Which of 12 crystals that contain tungsten has a mean nearest-neighbour distance of 2.73 Å, within 0.03 Å? We calculate the mean nearest-neighbour distance one candidate at a time with PBEsol in the unnamed code.

The following table collects the mean atomic mass, which is known in advance for all candidates.

\begin{tabular}{lrr}
\hline
candidate & structure & mean atomic mass (u) \\
\hline
Nb3Al2WC2 & P3m1 & 67.57 \\
Al5W & R-3c & 53.12 \\
W3Mo4 & R-3m & 133.62 \\
HfTi2WO8 & Cmm2 & 48.84 \\
HfTaWC3 & Imm2 & 96.55 \\
NbWO5 & I4mm & 50.96 \\
CaWO4 & I4\_1/a & 47.99 \\
TaW2 & I4/mmm & 182.88 \\
ZrHf2WN4 & P3m1 & 86.01 \\
TaWMoAs3 & R3 & 114.25 \\
WSiGe & P3\_212 & 94.85 \\
TaW2Si6 & C2/m & 79.68 \\
\hline
\end{tabular}

The choice of candidates was guided by earlier results for crystals that contain tungsten, in which a higher mean atomic mass mostly came with a larger mean nearest-neighbour distance. The search starts with Nb3Al2WC2, for which the mean nearest-neighbour distance is 2.31 Å. The result is below the target, so TaWMoAs3, with a higher mean atomic mass of 114.25 u, is calculated next and gives 2.55 Å. Following a linear estimate of about 149.26 u for the mean atomic mass, we choose W3Mo4, the closest remaining candidate at 133.62 u, and obtain 2.69 Å. The value falls short of the target, so the next candidate has a higher mean atomic mass. This is TaW2, with 182.88 u, and it gives 2.74 Å. The search thus ends with this crystal as the one that was sought.